### Searching crystals of space group P2_13 for a target heat capacity at 300 K

Using PET-OMAD-S in UPET, we calculated the heat capacity at 300 K for one candidate at a time in order to find which of 9 crystals of space group P2_13 reaches 23.77 J/(K·mol of atoms) within 0.10 J/(K·mol of atoms). The table below gives the mean nearest-neighbour distance of every candidate as known from previous calculations.

| candidate | mean nearest-neighbour distance (Å) |
|---|---|
| TcSi | 2.3780 |
| NiAsSe | 2.3968 |
| RuSi | 2.3759 |
| PtBiSe | 2.6484 |
| PdBiSe | 2.6392 |
| GaRh | 2.5061 |
| PdSi | 2.5553 |
| IrSbSe | 2.5568 |
| NiSbS | 2.3991 |

The selection relied on a trend seen in earlier results for crystals of space group P2_13, in which a larger mean nearest-neighbour distance usually accompanies a higher heat capacity at 300 K.

The search started with TcSi, yielding 22.05 J/(K·mol of atoms).

To raise the value, a candidate with a larger mean nearest-neighbour distance was selected. IrSbSe, with 2.5568 Å, gave 23.71 J/(K·mol of atoms).

This crystal thus satisfies the target of 23.77 J/(K·mol of atoms) and concludes the search.